For AuCl3 (P2_1/c), which pressure gives a change in volume per atom of −5.91 %, within 0.30 %? We answer this with calculations in VASP, using r2SCAN+D3(BJ). The choice of settings is limited to 0.5, 1, 1.5 and 2 GPa, and no further values can be calculated.

At 0.5 GPa, the starting point, the result is −3.57 %. With the first setting already at the limit of the range and its result too high, every remaining candidate lies on one side. Next in line is 1 GPa, with a result of −6.12 %. Since this is close enough to −5.91 %, the search ends at this point. To reach −5.91 % exactly, interpolation between the runs suggests a setting of about 0.959 GPa.